Reaching a set ionisation energy in TiC (zinc blende) by adjusting the thickness of a film with (110) faces

Which thickness of a film with (110) faces brings the ionisation energy of TiC (zinc blende) to 3.72 eV, give or take 0.01 eV? The answer comes from LAK calculations in VASP. These calculations start from structures that had already been relaxed with PBEsol. No values are stored for settings other than 5, 8.3, 11.6 and 14.9 Å.

The search opens with a run at 14.9 Å, which gives 3.76 eV. Starting from an end of the range produced a value that was too high, so all remaining candidates lie on one side. Next in line is 8.3 Å, with a result of 3.65 eV. With the target somewhere between 8.3 Å and 14.9 Å, the next choice is 11.6 Å, which gives 3.72 eV. Since this lies within the tolerance of the target, no further runs are needed.